The question is which pressure brings the density of Cd2SeS (P3m1) to 5.413 g/cm³, within 0.009 g/cm³. It is answered with Stillinger-Weber in LAMMPS 22 Jul 2025. Values are available at 0, 0.5, 1, 1.5 and 2 GPa. Other settings have no entries.

We start at 0 GPa. This gives 5.316 g/cm³. The value so far is too low. Since pressure raises the density, the next run uses 0.5 GPa. It gives 5.362 g/cm³. By a straight line through the last two points, the target lies at about 1.05 GPa. Nearest setting: 1 GPa. Result: 5.407 g/cm³. The result is within the tolerance, so no further run is needed.